The aim is to find the share of Ge replaced by P at which GeSn (Pm) reaches a distance to the site's neighbours of 2.56 Å, to within 0.01 Å. We use LDA calculations, run in CP2K 2026.2. The workflow supports runs at 0, 6.25, 12.5 and 25 % and at no other settings.

Our first run is at 12.5 % and gives 2.51 Å.

That is too low, and one run does not tell us which way to go, so we try a second run at 0 %. It gives 2.56 Å.

That is within the tolerance, so the search stops here.